Which of 11 crystals that contain silver has an elastic constant C44 of 49 GPa, within 2 GPa? The elastic constant C44 is calculated with PET-MAD-S 1.6 in UPET, one candidate at a time. From previous calculations, the volume per atom of each candidate is as follows.

| candidate | structure | volume per atom (Å³) |
|---|---|---|
| Ag2AuSn | P-3m1 | 19.427 |
| Sc3AgN | Pm-3m | 16.933 |
| TiAl2Ag | P4/mmm | 16.143 |
| Cu2AgAsSe4 | I-42m | 22.813 |
| CaAg4SbP | R3m | 20.714 |
| Al2CuAgS4 | I-4 | 19.761 |
| Li2AlAg | Heusler | 15.317 |
| ZnInAg6 | P4/mmm | 17.528 |
| AgAuPd6Sn4 | P-3m1 | 17.412 |
| InAgSn | half-Heusler | 25.927 |
| AgInTe2 | I-42d | 34.051 |

Earlier results for crystals that contain silver show that those with a larger volume per atom mostly have a lower elastic constant C44. Used this to choose the next candidate. Started with ZnInAg6. Its elastic constant C44 comes out at 38 GPa. Going to a smaller volume per atom because the value is too low: Li2AlAg, volume per atom 15.317 Å³, result 48 GPa. This is the crystal sought (target 49 GPa). Search stopped after two runs.